**Finding the biaxial strain in the (010) plane that gives CoPt3Ge4 (Pm) a chosen volume per atom**

The question was at which biaxial strain in the (010) plane the volume per atom of CoPt3Ge4 (Pm) reached 16.034 Å³, within 0.020 Å³. We answered it with MACE-MPA-0 calculations in MACE 0.3.16. The answer had to come from runs at -1.6, -0.8, 0, +0.8 and +1.6 %. Those were the only settings allowed.

The search began at -0.8 %, which gave 15.819 Å³. So far the result was too low. It is known that stretching a crystal usually gives it more volume. That pointed to 0 % as the next setting. The run gave 15.902 Å³.

A linear estimate put the target at about +1.27 %. The next run used +1.6 %, the nearest setting. Result: 16.062 Å³. The runs at 0 % and +1.6 % bracketed the target. The next run was at +0.8 %, in between. It gave 15.983 Å³. The search ended without a match. +0.8 % and +1.6 % sat next to each other, and the target of 16.034 Å³ lay between their results. Both missed the tolerance. +1.6 % was closer and gave 16.062 Å³. Straight-line interpolation placed the target near +1.32 %.